# Which biaxial strain in the (001) plane gives ZrO2 (P4_2/mnm) the wanted mean nearest-neighbour distance

At what biaxial strain in the (001) plane does the mean nearest-neighbour distance of ZrO2 (P4_2/mnm) come to 2.069 Å within 0.002 Å? I determined this with PBEsol calculations in Quantum ESPRESSO. The available runs cover -2.25, -1.5, -0.75 and 0 % and nothing in between.

The first run, at 0 %, gives 2.098 Å.

With the value too high, I used what is known from physics: stretching a crystal usually moves its atoms apart. That pointed me to -1.5 %, and the run gave 2.070 Å.

That is close enough, so no further runs were needed.